Calculations with PBEsol in the unnamed code are used to search 9 films with (100) faces that contain arsenic. The target is a work function of 3.737 eV, with a tolerance of 0.050 eV. One candidate is calculated at a time. Each candidate's mean nearest-neighbour distance is available from earlier calculations. These values appear in the table that follows.

| candidate | crystal structure | film | mean nearest-neighbour distance (Å) |
|---|---|---|---|
| Mn4AsP3(100) | – | 10 Å, As at the surface | 2.28 |
| NiAsO4(100) | I4_1md | 9.3 Å | 1.82 |
| Ga5AsP3N(100) | Imm2 | 5.6 Å | 2.23 |
| FeAs2(100) | Pnnm | 10.5 Å | 2.28 |
| Ba3LaAs2(100) | Immm | 7.0 Å | 3.16 |
| Th2Co3NiAs4(100) | – | 8 Å, Ni at the surface | 2.42 |
| ThCo2As2(100) | P4/nmm | 8.3 Å | 2.41 |
| SrNiAgAs2(100) | I-4m2 | 4.3 Å | 2.52 |
| NiRhAs(100) | P4/nmm | 12.4 Å | 2.35 |

We draw on earlier results for films with (100) faces that contain arsenic. In these, a larger mean nearest-neighbour distance usually comes with a smaller work function. The search is guided accordingly.

1. The starting candidate is Ga5AsP3N(100). The value obtained is 4.985 eV.
2. Too high. We move to a larger mean nearest-neighbour distance and select SrNiAgAs2(100), with 2.52 Å. There the value is 3.742 eV.

The search is complete after two runs. This is the crystal sought.